How the pressure controls the lattice parameter a of PtIr (C2/m)

For PtIr (C2/m), the lattice parameter a depends on the pressure. The aim is a lattice parameter a of 9.1292 Å, within 0.0040 Å. We calculate it with CHGNet 0.3.0 in the chgnet package. Runs are possible at 0, 2, 4, 6 and 8 GPa, and at no other setting.

The first setting is 0 GPa. It gives 9.1787 Å. So far the result is too high. It is known that pressure usually shortens the lattice parameters. The search therefore moves to 4 GPa. The value there is 9.1400 Å.

A straight line through the two latest results suggests about 5.1 GPa. Since 6 GPa is the nearest setting, we run there. It gives 9.1273 Å. This is within the tolerance. No further run is needed.